**Finding the biaxial strain in the (11-20) plane that gives GaAs (wurtzite) a desired mean nearest-neighbour distance**

The question here is at which biaxial strain in the (11-20) plane the mean nearest-neighbour distance of GaAs (wurtzite) reaches 2.469 Å, within 0.003 Å. Calculations with PET-OMAD-S in UPET 0.3.1 are used to answer it. Calculations are available only at the following settings: -3, -1.5, 0, +1.5 and +3 %.

Starting at 0 %, the result is 2.450 Å. The value so far is too low. Since stretching a crystal usually moves its atoms apart, the next setting to try is +3 %, which gives 2.471 Å. This is close enough to 2.469 Å to end the search, which took two runs in total. Exactly 2.469 Å would correspond, by interpolation between the runs, to about +2.71 %.